At which biaxial strain in the (001) plane does the volume per atom of MnAu2 (I4/mmm) come to 16.831 Å³, to within 0.020 Å³? We answer this question with rSCAN calculations in VASP. The admissible settings for a run are 0, +0.8, +1.6 and +2.4 %. No other values can be treated.

We begin at 0 %, which yields 16.739 Å³. We know from physics that stretching a crystal usually gives it more volume. With the present value too low, the appropriate next setting is +1.6 %, and the calculation there gives 16.980 Å³.

A straight line through the last two runs reaches the target at about +0.61 %. The nearest available setting is +0.8 %, which gives 16.836 Å³. The result therefore meets the target within the tolerance. In total, three runs were needed.